At which pressure does the volume per atom of Si3GeC2 (P3m1) reach 13.1 Å³, within 0.1 Å³? Calculations with r2SCAN in the unnamed plane-wave code can answer this. Runs were possible at a fixed set of settings only. These were 0, 5, 10, 15 and 20 GPa.

A first calculation at 5 GPa gives 12.6 Å³.

The current value is too low. Here the physics helps, since pressure lowers the volume per atom. The next setting is therefore 0 GPa. It gives 13.1 Å³. That is within the tolerance, and the search ends.